Sifting through crystals that contain germanium for a given effective hole mass

Calculations with PBEsol in VASP are made one candidate at a time, to find which of 12 crystals that contain germanium has an effective hole mass of 0.519 mₑ, within 0.060 mₑ. As a starting point, here is the band gap of each candidate from earlier calculations.

```
candidate       structure  band gap (eV)
Zn3Si2GeC3S3         P31m          1.333
Cd2GeSnAsP3            P1          0.345
Ba3Al3SiGe2H3          R3          0.646
Mg2GeSnP4             I-4          1.482
Mg2GeSnAs4            I-4          0.589
KGeAsO                R3m          0.537
ZrSiGeSnO8            P-1          2.354
Zr3Mn3Ir3SiGe2       Imm2          0.399
Ti4Ni3PtGe4         P-43m          0.310
CdGe2SnO7              C2          1.832
Si4GeC5             I-4m2          1.265
CsGeBrCl2          P4/mmm          0.311
```

Previous results offer a hint for crystals that contain germanium: where the band gap is larger, the effective hole mass is mostly larger too. The first candidate is ZrSiGeSnO8, and its effective hole mass comes out as 1.672 mₑ. Above the target, then. Next in line is Si4GeC5, chosen for its smaller band gap of 1.265 eV, and it gives 0.462 mₑ. This crystal fits, and the search ends here.